The question here is at which pressure the volume per atom of BaO (NiAs type) reaches 19.6 Å³, within 0.1 Å³. We answer it with calculations using r2SCAN in VASP 6.6.1. Calculations are available only at the following settings: 0, 4, 8, 12 and 16 GPa.

Starting at 0 GPa, we obtain 20.5 Å³. We know that pressure lowers the volume per atom. With the value too high, the next run uses 4 GPa and gives 19.6 Å³. That is close enough to the target of 19.6 Å³, and the search ends after two runs.